Searching films with (001) faces that contain oxygen for a target band gap

Here there are 13 films with (001) faces that contain oxygen, and the goal is the one whose band gap comes to 3.108 eV, within 0.200 eV. Each candidate is calculated separately with r2SCAN+rVV10, using the unnamed code.

Earlier calculations provide the mean nearest-neighbour distance for all of the candidates, collected in this table:

\begin{tabular}{lrrr}
\hline
candidate & crystal structure & film & mean nearest-neighbour distance (Å) \\
\hline
ZnGeO3(001) & Pnma & 10.0 Å & 1.90 \\
NbNiO4(001) & P2/c & 9.9 Å & 1.86 \\
ZrSiO4(001) & I4\_1/a & 10.5 Å & 1.73 \\
MgO(001) & rock salt & 12.6 Å & 2.09 \\
Sr2FeO3(001) & Immm & 12.4 Å & 2.16 \\
BaMoO4(001) & I4\_1/a & 12.6 Å & 1.93 \\
TaInO4(001) & P2/c & 7.8 Å & 1.93 \\
BeO(001) & P4\_2/mnm & 12.1 Å & 1.59 \\
TiO2(001) & I4\_1/amd & 16.7 Å & 1.93 \\
CdO(001) & P4\_2/mnm & 3.6 Å & 2.06 \\
MoPbO4(001) & I4\_1/a & 6.0 Å & 1.89 \\
SbO2(001) & C2/c & 9.2 Å & 1.96 \\
ZnMoO4(001) & P2/c & 4.9 Å & 1.79 \\
\hline
\end{tabular}

We lean on earlier results for films with (001) faces that contain oxygen here, which show that those with a larger mean nearest-neighbour distance mostly have a smaller band gap.

First up is CdO(001), which gives 1.505 eV. We're below the target, so we pick TaInO4(001), whose mean nearest-neighbour distance of 1.93 Å is smaller. That gives 3.215 eV. That matches the target of 3.108 eV, so this is the crystal the search was after.